**Finding a given shear modulus among crystals that contain gallium**

A shear modulus of 39.77 GPa, within 0.80 GPa, is sought among 12 crystals that contain gallium. The shear modulus of each candidate is obtained separately from a PET-OMAD-S+D3(BJ) calculation in UPET.

Earlier calculations give the formation energy of each candidate, as listed in the table below.

| candidate | structure | formation energy (eV/atom) |
|---|---|---|
| Ga5In2P7 | R3m | -0.285 |
| GaInAsN | P3m1 | -0.042 |
| Al3GaSbAs2P | Pm | -0.268 |
| GaInSb2 | P3m1 | -0.005 |
| Ga6As5P | P3m1 | -0.277 |
| Al5GaP4N2 | Cm | -0.588 |
| Ga6SbAsP4 | Cm | -0.288 |
| Ga4InSb5 | I-4m2 | -0.045 |
| Ga5SbAs4 | Cm | -0.216 |
| AlGa3P4 | P-43m | -0.408 |
| GaAlSb2 | I-42d | -0.046 |
| Ga5SbAs2P2 | Cm | -0.253 |

Earlier results for crystals that contain gallium show that those with a higher formation energy mostly have a lower shear modulus, and this guides the choice of candidates.

The calculation for Al3GaSbAs2P, the first candidate, yields a shear modulus of 34.73 GPa.

Since the result lies below the target, the next candidate should have a lower formation energy. The crystal AlGa3P4, with -0.408 eV/atom, gives 44.60 GPa.

By a linear estimate from the last two results, the target corresponds to a formation energy near -0.339 eV/atom. The closest remaining candidate is Ga6SbAsP4 (-0.288 eV/atom), which yields 42.44 GPa.

As the result is too high, the search moves to a higher formation energy and takes Ga6As5P (-0.277 eV/atom), which comes out at 39.25 GPa.

This result lies within the tolerance, and the crystal is the one sought.